Calculations with PBE in the unnamed code are used to find the share of Ge replaced by Si at which AlGaGeO5 (Pc) has a mean nearest-neighbour distance of 1.81 Å, to within 0.01 Å. The choice is limited to 0, 25, 50, 75 and 100 %, because runs were possible only at these settings.

At 75 %, the first calculation gives 1.74 Å. Because the value is too low and one run gives no direction, a second calculation is done at 100 %. The result is 1.73 Å. The value moved further from the target, so 50 %, on the opposite side, is tried next and gives 1.76 Å.

The last step was in the right direction but too short. Continuing to 25 % gives 1.79 Å. A linear estimate from the last two runs puts the target at about 8 %, so the next run is at 0 %, the nearest setting available. It gives 1.81 Å. This meets the target within the tolerance, which ended the search.